We look for the pressure that brings the lattice parameter a of MgTi2O4 (spinel) to 8.415 Å within 0.007 Å, using PBEsol in VASP. The set of possible settings consists of 0, 2.5, 5 and 10 GPa and nothing in between.

We start at 5 GPa and obtain 8.359 Å. We know that pressure usually shortens the lattice parameters. With the current value too low, this points to 2.5 GPa, which yields 8.394 Å. The last two runs, joined by a straight line, reach the target near 1.0 GPa. The run at 0 GPa, the nearest setting, returns 8.431 Å. We find no setting that satisfies the tolerance. The target 8.415 Å falls between the results of the adjacent settings 0 GPa and 2.5 GPa. The nearer one is 0 GPa, at 8.431 Å, and a straight line through both results crosses the target at about 1.1 GPa.